We want to know the biaxial strain in the (010) plane for which the density of PdPtSi2 (Pmn2_1) comes to 9.864 g/cm³ within 0.020 g/cm³. Calculations with PBEsol, carried out in Quantum ESPRESSO, will tell us. The calculations in this exercise can only be run at the following settings: -1, 0, +1 and +2 %.

We begin with a run at 0 %, which gives 10.102 g/cm³. Our current result is too high, and we know that stretching a crystal usually lowers its density. This tells us which side of the range to search, and the next run, with +2 %, gives 9.867 g/cm³. That is close enough to the target of 9.864 g/cm³, and the search stops after two runs.